This search seeks the biaxial strain in the (0001) plane for which the minimum direct gap of ZrSiC2 (P3m1) equals 1.712 eV within 0.006 eV. All runs are HSE06@PBE calculations in GPAW 26.7.0. Before these calculations, the structures were relaxed with r2SCAN. Only the settings -1.6, -0.8, 0, +0.8 and +1.6 % are available for calculation.

A first calculation at 0 % gives 1.684 eV.
The result is below the target. A second run at +1.6 % is needed to find the direction. It gives 1.747 eV.
From a straight line through the last two results, the target lies at about +0.71 %. The next run is at +0.8 % and gives 1.716 eV.
The target is met within the tolerance. The search ends with this run.